In this exercise, the formation energy of 13 crystals that contain niobium is calculated one candidate at a time, using r2SCAN in the unnamed code, until one comes within 0.10 eV/atom of −1.66 eV/atom.

The mean atomic mass needs no calculation, as it is known for all candidates. It is shown in the table below.

```
candidate   structure  mean atomic mass (u)
TaNb4C2N3       P-6m2                 61.86
TiNbGe           P3m1                 71.13
NbVMo            I4mm                 79.93
Sr2NbGaO6       Fm-3m                 43.39
NbCu        NiAs type                 78.23
NbCu2Pt        P4/mmm                103.77
TaNbRu3W         P4mm                126.82
ZrHfNb2O8        C222                 48.63
NbS         NiAs type                 62.48
Zr3NbC4          Cmmm                 51.83
TaNb3B4         Pm-3m                 62.86
Ti2NbRu4Mo       Pmmm                 86.11
Nb3V3CoRh          R3                 74.17
```

Earlier results for crystals that contain niobium show that those with a higher mean atomic mass mostly have a higher formation energy, and we use this to guide the choice.

The search begins with Ti2NbRu4Mo, for which the result is −0.43 eV/atom.

The result is above the target, so we move to a crystal with a lower mean atomic mass. We choose TaNb4C2N3 (61.86 u), which gives −0.93 eV/atom.

To bring the value down, we pick a crystal with a lower mean atomic mass: ZrHfNb2O8, at 48.63 u. This gives −3.15 eV/atom.

This is too low, so the next candidate should have a higher mean atomic mass: Zr3NbC4, with 51.83 u. It gives −0.99 eV/atom.

After four runs, the search stops without a match. Judging by the results so far and the rule that guided the search, the crystal we want should have a mean atomic mass between 48.63 u and 51.83 u, but none of the untried candidates falls in that range. The closest result was that of Zr3NbC4, at −0.99 eV/atom.